**Adjustment of strain along [110] under uniaxial stress toward a set uniaxial stress for GaIn7Sb8 (P-4m2)**

The uniaxial stress of GaIn7Sb8 (P-4m2) was to be brought to −0.3 GPa, within 0.1 GPa, by choosing the strain along [110] under uniaxial stress. Each run used LDA in CP2K. Runs were possible only at -1.6, -0.8, +0.8 and +1.6 %.

At +0.8 %, the first run gave 0.3 GPa. It is known that more stretching needs more tensile stress. Because the current value was too high, −1.6 % was chosen next. It gave −0.6 GPa. The last two results, joined by a straight line, pointed to about −0.80 %. The nearest setting was −0.8 %, which gave −0.3 GPa. This was close enough to −0.3 GPa to end the search. In total it took three runs.